The volume per atom of Pb2SeS (P4/mmm) as a function of pressure

This section locates, by r2SCAN calculations in GPAW 26.7.0, the pressure for which the volume per atom of Pb2SeS (P4/mmm) equals 26.66 Å³ within 0.09 Å³. Calculations are available only at 0, 1, 3 and 4 GPa.

At 0 GPa, the first calculation yields 28.00 Å³. The value so far is too high. Since pressure lowers the volume per atom, the next run used 3 GPa, which gave 26.65 Å³. With this, the search for 26.66 Å³ is complete after two runs.